The task in this entry is to find, among 11 crystals of space group P2_1, one whose longitudinal speed of sound is 5.2 km/s within 0.1 km/s. Each candidate is calculated separately with PET-MAD-S 1.6 in UPET. From earlier calculations, the candidates have the volumes per atom shown here.

```
candidate   volume per atom (Å³)
Zr2HfTiSi4                  16.8
LiAgGeS3                    21.4
W2Mo2BP                     14.0
Pd2SiGe                     15.2
SiGe5                       20.4
WMoO6                       13.7
Pd2Sb2TeSe                  23.0
HfWO4                       10.9
KAgGeS3                     25.5
PdRuSiGe                    13.9
In4TeS3                     27.1
```

In earlier results for crystals of space group P2_1, crystals with a larger volume per atom mostly had a lower longitudinal speed of sound. I rely on this when picking the next candidate.

A first calculation, for Pd2Sb2TeSe, gives a longitudinal speed of sound of 3.8 km/s. Too low. I therefore pick Zr2HfTiSi4, whose volume per atom is smaller at 16.8 Å³, and obtain 6.3 km/s. The linear estimate through the last two points is a volume per atom of 19.5 Å³. The nearest candidate still open is SiGe5, with 20.4 Å³. The result is 4.8 km/s. The search ends without a match. From the results so far and the rule that guided the search, the wanted crystal should have a volume per atom between 16.8 Å³ and 20.4 Å³, but none of the untried candidates falls in that range. The closest result was that of SiGe5, at 4.8 km/s.